# Which of the crystals that contain hafnium has the wanted formation energy

Question: which of the 10 crystals that contain hafnium reaches a formation energy of -0.528 eV/atom, within 0.070 eV/atom? It is answered by calculating one candidate at a time with PBE in GPAW.

Earlier calculations give the following values of mean nearest-neighbour distance for the candidates.

| candidate | structure | mean nearest-neighbour distance (Å) |
|---|---|---|
| HfCo2MoSi2 | Pmc2_1 | 2.3986 |
| HfAl3Co4 | Im-3m | 2.5532 |
| HfVMn | Imma | 2.6492 |
| HfTi3S4O4 | Cmmm | 2.1434 |
| Hf3Ge3N8 | C2 | 1.9120 |
| BaCaHf2O6 | Pmm2 | 2.1858 |
| Zr2HfSiS8 | P-4m2 | 2.4757 |
| Sr3Hf3Al16 | C2/m | 2.7334 |
| ZrHfCo4Si4 | Cmmm | 2.3756 |
| HfPd2PtGe2 | P2/m | 2.6609 |

Guide for the choice: in earlier results for crystals that contain hafnium, the formation energy is mostly higher where the mean nearest-neighbour distance is larger.

Starting with ZrHfCo4Si4, the result is -0.773 eV/atom.

To bring the value up, Zr2HfSiS8 is taken next, since its mean nearest-neighbour distance is larger (2.4757 Å). The result is -0.979 eV/atom.

The result for Zr2HfSiS8 moved away from the target, against the rule of thumb, so mean nearest-neighbour distance is not all that counts. The search continues. Since the value is too low, the search moves to a larger mean nearest-neighbour distance. The choice is HfAl3Co4 (2.5532 Å), which gives -0.503 eV/atom.

Here the crystal meets the target of -0.528 eV/atom, and no further candidates need checking.